The change in volume per atom of K2Te (antifluorite) depends on the pressure. Target: -10.4 %, tolerance 0.5 %. Each run is an r2SCAN calculation in VASP. The run grid is fixed at 1, 2, 3 and 4 GPa. Points between these settings cannot be run.

First run, at 1 GPa: -5.9 %.

The first run used a setting at the end of the range. Its result was too high. Only settings on one side remain. The next run uses 2 GPa. It gives -10.4 %.

That meets the target of -10.4 % within the tolerance. No further runs are needed.